### Finding the share of Si replaced by Ga that gives Si2GeC (Cm) the wanted lattice parameter c

To find out at which share of Si replaced by Ga the lattice parameter c of Si2GeC (Cm) equals 8.5335 Å within 0.0100 Å, a series of r2SCAN runs was made in VASP. We only have calculations at 0, 5.56, 8.33 and 16.67 %, so those are the settings to choose from.

Starting at 8.33 %, we get 8.5794 Å. The target is lower than that, but one point isn't enough to know which way to go. A run at 0 % gives 8.4485 Å. From the last two runs, a linear estimate gives roughly 5.4 %. The next run is at 5.56 %, the nearest available, and gives 8.5299 Å. It is within the tolerance, so the search is done after three runs.